Goal: find the share of Ge replaced by Si at which Ge3N4 (P31c) has a lattice parameter c of 6.0060 Å (±0.0200 Å). All runs used PET-OMat-S in UPET. Runs are only available at 0, 66.7, 75 and 100 %.

Starting at 66.7 %: 5.7659 Å. Too low, but one run can't show which way to move. A second run at 75 %: 5.7323 Å. The last two runs, joined by a straight line, put the target near 7.4 %. The closest available, 0 %, gives 5.9964 Å. Close enough to 6.0060 Å, so that ends the search after three runs.